The question is at which biaxial strain in the (001) plane the band gap of Ta2Mn2O7 (Fd-3m) reaches 1.43 eV, within 0.01 eV. I answered it with PBE calculations in VASP 6.6.1. You can't pick an arbitrary value here. Runs are possible only at -0.8, 0, +0.8 and +1.6 %.

The run at 0 % is the starting point, and it yields 1.36 eV. This falls short of the target. To find out which way to move, the next run is at +0.8 %, and it comes out at 1.40 eV. The linear estimate through the last two runs is about +1.40 %. Running the nearest setting, +1.6 %, gives 1.42 eV. That meets the target within the tolerance, and the search ends here.